# Finding the pressure that gives Sb (Pm-3m) a chosen lattice parameter a

Goal: find the pressure at which the lattice parameter a of Sb (Pm-3m) equals 3.1242 Å to within 0.0010 Å. Method: RPBE calculations in VASP. The available settings are 0, 0.5, 1 and 1.5 GPa. Values between them cannot be run.

The first run, at 0 GPa, gives 3.1347 Å. The next run uses 1 GPa and gives 3.1146 Å. This choice follows from two facts: the value so far is too high, and pressure usually shortens the lattice parameters. A straight line through the last two runs reaches the target at about 0.52 GPa. The nearest available setting is 0.5 GPa, and it gives 3.1244 Å. This result is within the tolerance, and the search ends after three runs.